Which of 11 crystals of three elements reaches a density of 4.893 g/cm³, within 0.100 g/cm³, is settled by calculation. With PET-OMat-S+D3(BJ) in UPET, the candidates are treated one at a time.

The mean atomic mass is already known for all candidates. It is listed in the following table.

| candidate | mean atomic mass (u) |
|---|---|
| ZnBeSe2 (P3m1) | 58.1 |
| Ag4WO4 (I4/mmm) | 75.5 |
| Sr3SbCl3 (Pm-3m) | 70.1 |
| Mg2PI (R3m) | 51.6 |
| K3SbCl6 (Fm-3m) | 45.2 |
| MgTiO3 (R-3) | 24.0 |
| MgBe2N2 (P-3m1) | 14.1 |
| Zn4Te3Se (P-43m) | 90.4 |
| B2AsN (Amm2) | 27.6 |
| NbSbCl8 (Cmmm) | 49.8 |
| ZrSeS (P3m1) | 67.4 |

Earlier results for crystals of three elements show that those with a higher mean atomic mass mostly have a higher density. This guides the choice of the next candidate. The search starts with NbSbCl8. Its density is 3.057 g/cm³. The value falls short, so we pick Ag4WO4, whose mean atomic mass is higher at 75.5 u. It yields 8.829 g/cm³. By a linear estimate the target should lie at a mean atomic mass of about 58.0 u. No remaining candidate is closer than ZnBeSe2, at 58.1 u, and its result is 4.912 g/cm³. This crystal is therefore the one we were looking for.